## Searching crystals of three elements for a wanted maximum zone-centre phonon frequency without LO shift

Which of 11 crystals of three elements has a maximum zone-centre phonon frequency without LO shift of 631 cm⁻¹, within 10 cm⁻¹? We calculate the maximum zone-centre phonon frequency without LO shift for one candidate at a time with PET-OMAD-S in UPET. For each candidate, the volume per atom is available from previous calculations and is listed below.

| candidate | structure | volume per atom (Å³) |
|---|---|---|
| Y2TlP3 | P-6m2 | 22.711 |
| Li2BrCl | P4/mmm | 18.092 |
| ScAlAg2 | Heusler | 17.227 |
| CaAl2Te4 | P-42m | 35.717 |
| Si6GeSn | R3m | 21.858 |
| NaInSe2 | I4/mcm | 24.617 |
| Si4Sn5Pb7 | P3m1 | 33.178 |
| VW3Si4 | Pmm2 | 14.210 |
| Sc4GaN5 | C2/m | 10.813 |
| YIn4N5 | I4/m | 12.944 |
| Zr3TiSi4 | Pm | 16.640 |

Earlier results for crystals of three elements show that those with a larger volume per atom mostly have a lower maximum zone-centre phonon frequency without LO shift, and we use this to guide the choice. We start with Zr3TiSi4, which gives 410 cm⁻¹. The value is too low. YIn4N5 has a smaller volume per atom, namely 12.944 Å³, so it comes next, giving 528 cm⁻¹. To bring the result up, we choose Sc4GaN5, whose volume per atom is smaller at 10.813 Å³. The calculation gives 626 cm⁻¹. So this is the crystal in question, and no further candidates need to be checked.